Question: which of these 13 crystals of space group P-4m2 reaches a mean nearest-neighbour distance of 2.724 Å, within 0.020 Å? We answer it with PBEsol in Quantum ESPRESSO, one candidate per run. The table below lists the known mean atomic mass of each candidate.

| candidate | mean atomic mass (u) |
|---|---|
| Hg2TeSe | 151.9 |
| MnCoNi3Pt3 | 109.4 |
| ZnPbS2 | 84.2 |
| MgCuO2 | 30.0 |
| SnPb2C | 136.3 |
| Zr3NbO8 | 41.2 |
| NaCuSnN2 | 46.7 |
| AlBP2 | 24.9 |
| KLiSnN2 | 38.6 |
| Mn3NiN | 47.5 |
| Zr8N5 | 61.5 |
| In6AsP5 | 76.6 |
| AlBSb2 | 70.3 |

Among crystals of space group P-4m2, the mean nearest-neighbour distance is mostly larger where the mean atomic mass is higher. This is known from earlier results. We choose candidates with it in mind.

1. We start with Zr3NbO8. Its mean nearest-neighbour distance comes out as 2.065 Å.
2. This is too low. So we pick a crystal with a higher mean atomic mass: Hg2TeSe, with 151.9 u. It gives 2.715 Å.

So this crystal is the one we wanted. We stop.